Calculations with PBE in VASP are used to find the biaxial strain in the (010) plane that brings the in-plane stress of KLaSn2O6 (Amm2) to -4.0 GPa within 0.6 GPa. Only the following settings can be evaluated: -2, -1, +1 and +2 %.

An initial run is made at +1 % and gives 2.4 GPa. With the result too high, the next setting is chosen on the side indicated by physics: more stretching needs more tensile stress. The run at -1 % returns -2.9 GPa.

The previous step moved toward the target without reaching it. A run further on, at -2 %, yields -6.1 GPa. No setting is found. The target of -4.0 GPa falls between the results of -2 % and -1 %, which are adjacent settings, and neither is within the tolerance. The result for -1 %, -2.9 GPa, is the closer of the two. Linear interpolation gives about -1.3 % as the setting that would meet the target.